Solution: choosing one of the crystals that contain iron by its transverse speed of sound

I search 14 crystals that contain iron for a transverse speed of sound of 4.9 km/s, allowing 0.1 km/s. One candidate at a time, I compute the transverse speed of sound with PET-OMat-S in UPET.

From earlier calculations, the candidates have the following volumes per atom.

| candidate | structure | volume per atom (Å³) |
|---|---|---|
| AlFeO3 | R32 | 9.640 |
| LuFeBi2O6 | R3 | 14.081 |
| NbFeBi | half-Heusler | 18.841 |
| ZnFe3C | Pm-3m | 10.640 |
| ZrFePd | Imma | 16.258 |
| FeCo2S4 | C2/m | 13.669 |
| FeCoNi9Pt | P3m1 | 11.341 |
| CrFe4SiB2 | I4/mcm | 9.771 |
| Fe2Ni5Pd | I4/mmm | 11.690 |
| MnFeCoNi | Pmm2 | 10.711 |
| Fe2Pd | Fmmm | 13.219 |
| Ti6FeTeS | P-6 | 15.961 |
| Fe3Co2 | Fmmm | 11.435 |
| Al8Fe4CoNi3 | Pm-3m | 11.745 |

Earlier results for crystals that contain iron show that those with a larger volume per atom mostly have a lower transverse speed of sound. I use this to choose the next candidate.

The first candidate is NbFeBi. Its transverse speed of sound is 2.5 km/s. To bring the value up I need a smaller volume per atom, so I calculate Fe3Co2 (11.435 Å³) and find 3.2 km/s. The value is too low, so the next candidate is AlFeO3, with a smaller volume per atom of 9.640 Å³. It yields 4.9 km/s. With this I have found the crystal for the target of 4.9 km/s after three runs.